The goal is to find, among 11 crystals of three elements, a crystal with a volume per atom of 21.3 Å³. A deviation of 0.5 Å³ is accepted. The volume per atom of each candidate is computed separately with PBE+D3(BJ) in GPAW.

The known mean atomic mass of each candidate is given in the following table.

```
candidate	mean atomic mass (u)
LaCeTe6 (Amm2)	130.58
Si4SnC7 (P-6)	26.26
ZrSn3S8 (P2/m)	58.65
Ga4AsP3 (P-43m)	55.84
Ga2SeS (P-3m1)	62.62
In3SbAs2 (I-4m2)	102.68
NbWS4 (Pmmn)	67.50
TaSn2S6 (P-3m1)	67.86
In3AsP2 (P3m1)	80.22
GaInAs2 (P3m1)	83.60
HfNb3S8 (C2/m)	59.47
```

The choice of candidates follows a trend seen in earlier results for crystals of three elements. In these, a higher mean atomic mass usually comes with a larger volume per atom.

Candidate one is NbWS4. Its calculated volume per atom is 18.0 Å³. This is too low. A crystal with a higher mean atomic mass is next: GaInAs2, with 83.60 u. It gives 25.7 Å³. From a linear estimate through the last two points, the target lies at a mean atomic mass of about 74.40 u. In3AsP2, at 80.22 u, comes closest and returns 26.4 Å³. For In3AsP2, the result went the wrong way. The mean atomic mass alone does not determine the outcome. Since the result lies above the target, a crystal with a lower mean atomic mass is taken next: TaSn2S6, at 67.86 u, which gives 21.1 Å³. This is the crystal that was looked for. No further candidates need to be checked.